## Screening crystals that contain iron by density

Using TPSS in VASP 6.6.1, we calculate the density of 9 crystals that contain iron one after the other until one of them comes within 0.1 g/cm³ of 12.7 g/cm³.

Below are the candidates together with their known mean atomic mass.

| candidate | structure | mean atomic mass (u) |
|---|---|---|
| AlFe3 | Fm-3m | 49 |
| FeCoNi4Pt2 | Pmmm | 92 |
| FeSi | P2_13 | 42 |
| GaFe3 | Fm-3m | 59 |
| Ba2NbFeO6 | P4/mmm | 52 |
| FeNi | P4/mmm | 57 |
| FeCo3 | Cu3Au type | 58 |
| FeNiSb | P-62m | 79 |
| FeNi3 | Cu3Au type | 58 |

Among crystals that contain iron, a higher mean atomic mass mostly goes with a higher density, according to earlier results. This guided which candidate to try next. For FeNiSb, the first candidate, the calculated density is 8.9 g/cm³. The last result falls short, so we go to FeCoNi4Pt2, where the mean atomic mass is higher (92 u). The calculation gives 12.7 g/cm³. Since this crystal meets the target, we stop here.